This part concerns Zr3HfO8 (Amm2). Using PBEsol calculations in VASP, I search for the biaxial strain in the (001) plane at which its mean nearest-neighbour distance is 2.042 Å, give or take 0.003 Å. Runs are possible only at -3, -1.5, 0, +1.5 and +3 %, so the answer has to come from these settings.

My first calculation was at 0 %. The result is 2.071 Å. The value so far was too high. Since stretching a crystal usually moves its atoms apart, I moved to −3 %, on the side this points to, and obtained 2.041 Å. This meets the target: at −3 % the result is 2.041 Å, after two runs in total.